Using HSEsol in VASP, candidates from 10 crystals that contain zirconium are calculated one after the other until one has a minimum direct gap within 0.2 eV of 6.6 eV. Structures were relaxed beforehand with LDA. The mean atomic mass of each candidate is already known and is listed below.

| candidate | structure | mean atomic mass (u) |
|---|---|---|
| Ba2ZrTiO6 | Pmm2 | 51.0 |
| ZrHfIn4Si2O14 | Cm | 45.9 |
| Sc4ZrHfSi2O14 | Cm | 33.2 |
| Zr3TiSe8 | Pmm2 | 79.4 |
| BaZrO3 | cubic perovskite | 55.3 |
| Ba2ZrHfO6 | P4/mmm | 64.0 |
| Zr2SiGeO8 | I-4 | 34.3 |
| Y4ZrHfSi2O14 | Cm | 41.2 |
| Zr3TiS8 | Pmm2 | 48.2 |
| Zr3TiO8 | Pmm2 | 37.5 |

Guiding the choice: in earlier results for crystals that contain zirconium, those with a higher mean atomic mass mostly had a smaller minimum direct gap.

The search starts with Zr3TiS8, whose minimum direct gap comes out at 1.4 eV. Too low. Next is Sc4ZrHfSi2O14, which has a lower mean atomic mass (33.2 u), giving 6.7 eV. Found it. This crystal meets the tolerance after two runs.